Which of the crystals that contain rubidium has the wanted volume per atom

Among 12 crystals that contain rubidium, which one reaches a volume per atom of 15.7 Å³, to within 0.3 Å³? Candidates are calculated one by one with PBE+U in VASP.

Here is the mean atomic mass of each candidate, known beforehand.

<table>
<tr><th>candidate</th><th>structure</th><th>mean atomic mass (u)</th></tr>
<tr><td>RbMnAgO3</td><td>Pna2_1</td><td>49</td></tr>
<tr><td>Cs2RbNi2F9</td><td>P6_3/mmc</td><td>46</td></tr>
<tr><td>Rb4Ni2O5</td><td>P2_1/c</td><td>49</td></tr>
<tr><td>Rb2VB2O6</td><td>R-3m</td><td>31</td></tr>
<tr><td>Rb4Fe2NiO6</td><td>C2/m</td><td>47</td></tr>
<tr><td>RbCr8O16</td><td>P-1</td><td>30</td></tr>
<tr><td>RbFeW2O8</td><td>P-3m1</td><td>53</td></tr>
<tr><td>RbNa2CrO3</td><td>Pnma</td><td>33</td></tr>
<tr><td>RbMnAlF6</td><td>Imma</td><td>31</td></tr>
<tr><td>Rb6CoGe2O8</td><td>P-1</td><td>50</td></tr>
<tr><td>Rb2K4V2O7</td><td>Pc</td><td>36</td></tr>
<tr><td>RbKFe2F8</td><td>Pmmn</td><td>32</td></tr>
</table>

Among crystals that contain rubidium, the mean atomic mass and the volume per atom have mostly risen together in earlier results: where the mean atomic mass is higher, the volume per atom is usually larger. The search uses this as a guide.

Starting with RbCr8O16, the volume per atom is 11.9 Å³. Below target. The next choice is Cs2RbNi2F9, with a higher mean atomic mass of 46 u, giving 18.3 Å³. Since the value is too high, a lower mean atomic mass is needed. Rb2K4V2O7 has 36 u and gives 20.2 Å³. The result for Rb2K4V2O7 goes against the guide, so mean atomic mass cannot be the only factor. The search continues from here. Since the value is too high, a lower mean atomic mass is needed. Rb2VB2O6 has 31 u and gives 13.4 Å³. A linear estimate from the last two results gives a mean atomic mass of about 33 u. The closest remaining candidate is RbNa2CrO3 (33 u). Its result is 16.2 Å³. A straight line through the last two results puts the target at a mean atomic mass of about 33 u. Of those left, RbKFe2F8 comes nearest (32 u). It gives 15.6 Å³. The search ends with RbKFe2F8, which gives 15.6 Å³, close enough to 15.7 Å³, after six runs.